KScHf2O6 (Amm2), minimum direct gap. Want 4.23 eV, within 0.01 eV. Will scan pressure. SCAN calculations in VASP 6.6.1. Relaxation was done separately, with r2SCAN. Settings are limited to 0, 5, 10 and 15 GPa. Other values cannot be run.

Run 1, at 15 GPa, gives 4.29 eV. The first run used the setting at one end of the range. Its value was too high. Only settings on one side are left, so 10 GPa is next. It gives 4.23 eV. That is within the tolerance. We stop here.